**Crystals of space group P4/mmm: selection by volume per atom**

Which of 11 crystals of space group P4/mmm has a volume per atom of 18.6 Å³, within 1.0 Å³? Candidates are calculated one by one with PBE in VASP 6.6.1. The table lists the known mean atomic mass of each candidate.

| candidate | mean atomic mass (u) |
|---|---|
| Ti2TaRu4Mo | 97.1 |
| Mn6GaInC2 | 53.8 |
| CsPbIBr2 | 125.4 |
| Cs2TlBiBr6 | 115.9 |
| CoNiRu2 | 79.9 |
| ScGaP2 | 44.2 |
| NdSmMn4Ge4 | 80.5 |
| AlGa3 | 59.0 |
| CsPbI2Br | 134.8 |
| Tb2FeHg8 | 179.9 |
| MgAl2PbO6 | 38.1 |

Among crystals of space group P4/mmm, earlier results link a higher mean atomic mass to a larger volume per atom in most cases. The search uses this to pick the next candidate. The first crystal calculated is Tb2FeHg8, with a volume per atom of 23.9 Å³. Result too high. Next candidate CsPbI2Br, mean atomic mass 134.8 u, lower than before. Result 49.5 Å³. The result for CsPbI2Br moved away from the target, against the rule of thumb. Mean atomic mass is not all that counts. Result too high. Next candidate ScGaP2, mean atomic mass 44.2 u, lower than before. Result 18.5 Å³. This crystal is the one the search was looking for.